Setting the biaxial strain in the (10-10) plane for a target minimum direct gap in ZnS (P6_3mc)

Which biaxial strain in the (10-10) plane brings the minimum direct gap of ZnS (P6_3mc) to 2.084 eV, give or take 0.008 eV? Runs with PBEsol in GPAW settle it. The available runs cover -1.6, -0.8, 0, +0.8 and +1.6 % and nothing in between.

Starting from -0.8 %, the calculation gives 2.108 eV.

The result lies above the target, and one run cannot tell whether to raise or lower the setting. A second run at +0.8 % probes this and gives 2.002 eV.

The results at -0.8 % and +0.8 % bracket the target. A run at 0 %, between them, yields 2.089 eV.

With the target reached within the tolerance, no further runs are needed. In total the search took three runs.

Between the runs, interpolation puts the exact value of 2.084 eV at about +0.046 %.

Here are all the runs from this search, in the order they were carried out.

| strain (%) | minimum direct gap (eV) |
|---|---|
| -0.8 | 2.108 |
| 0.8 | 2.002 |
| 0 | 2.089 |